Finding a target density among crystals that contain sulfur

This section looks for a density of 7.045 g/cm³, within 0.100 g/cm³, among 12 crystals that contain sulfur. We compute the density of each candidate separately, with PBEsol in Quantum ESPRESSO 7.5. The mean atomic mass of each candidate is already known. The table lists it.

```
candidate,structure,mean atomic mass (u)
InAgS2,P-4m2,72
FeNi2S4,spinel,43
Cu4SeSO2,P2_1,50
LiVSO,R3m,26
GePb3S4,P4/mmm,103
K4SeS,P4/mmm,45
Y4SeS3,Pm-3m,66
Ag2S,antifluorite,83
ZnCd2Hg2S5,Imm2,85
ZrSO,P2_13,46
Cd3TeS2,P3m1,88
LiInAg6S4,I222,75
```

In earlier results for crystals that contain sulfur, the mean atomic mass and the density mostly rise together. A higher mean atomic mass thus points to a higher density. This guides the choice. First comes InAgS2. Its result is 5.004 g/cm³. The result is too low. We turn to a higher mean atomic mass and choose GePb3S4 (103 u). It yields 7.066 g/cm³. This is the crystal that was looked for. The search took two runs.